The task: find the pressure that gives BP (P4_2/mnm) a band gap of 0.25 eV, within 0.01 eV. We use PBE in the unnamed plane-wave code. Only the settings -2, -1, 0, 0.3, 0.7, 1.5, 3, 5, 7.5 and 10 GPa are available for a run, and the search stays within them.

We start at 0 GPa and obtain 0.47 eV. We need a second point, because the value is too high and one run does not show the way. At −2 GPa we get 0.52 eV.

From a straight line through the last two points, the target lies at about 8.80 GPa. The nearest setting, 10 GPa, gives 0.24 eV. That is close enough to the target of 0.25 eV, and the search ends here.